We search 13 crystals that contain aluminium for a Debye temperature of 332 K. The tolerance is 6 K. Candidates are calculated one at a time with GFN1-xTB in tblite.

The following table lists the mean nearest-neighbour distance of the candidates. All values come from earlier calculations.

```
candidate      structure  mean nearest-neighbour distance (Å)
AlGa3SbAs3           R3m                               2.4756
Al3In3AsP5          Pmm2                               2.4302
Al3Ga3As4P2           Cm                               2.4094
Al5As2P3            Imm2                               2.3867
AlGa2In3P6            Cm                               2.4385
Al3Ga2InAs5P          Cm                               2.4212
Al3AsP2               Cc                               2.3888
Al5AsP4               Cm                               2.3937
Al2Ga4SbAs3P2         Cm                               2.4355
Al2Ga4As5P          C222                               2.4390
AlGa2As2P           Imm2                               2.4133
ScAl4Ga2InP8          Pm                               2.3833
Al6SbP5             P3m1                               2.4004
```

Among crystals that contain aluminium, a larger mean nearest-neighbour distance mostly goes with a lower Debye temperature. Earlier results show this. It guides which candidate to try next. We start with AlGa2As2P. The result is 322 K. Too low. The next choice is Al3Ga3As4P2, whose mean nearest-neighbour distance is smaller, at 2.4094 Å. Its result is 333 K. The target was 332 K. This crystal meets it, so the search stops here.